# Crystals of space group P-3m1 that contain tellurium screened for elastic constant C11

Among 14 crystals of space group P-3m1 that contain tellurium, the target is an elastic constant C11 of 82 GPa to within 3 GPa. Calculations use PET-OMat-S in UPET 0.3.1 and treat one candidate at a time. Earlier calculations already provide the volume per atom for each candidate. These values are:

```
candidate,volume per atom (Å³)
GaAuTe2,25.730
Sm2TeS2,28.222
Sn3TeSe2,29.365
NaLiIn2Te2,29.735
Cr2TeSe,21.383
Ni2TeSe,16.959
Mn3CoTe4,21.570
HgPb2Te3,33.244
Fe5NiTe6,18.266
Hg2SnTe2Se,28.699
TiPdTe4,27.022
Mg3Te2Se,24.714
NiPd5Te6,21.444
HfPdTe4,28.978
```

Among crystals of space group P-3m1 that contain tellurium, a larger volume per atom has mostly gone with a lower elastic constant C11 in earlier results, and the search uses this as a guide.

For NaLiIn2Te2, the first candidate, the elastic constant C11 comes out at 37 GPa.

That is too low, so a crystal with a smaller volume per atom comes next: Mn3CoTe4, with a volume per atom of 21.570 Å³. It gives 79 GPa.

This value matches the target of 82 GPa within the tolerance, so the search ends with this crystal.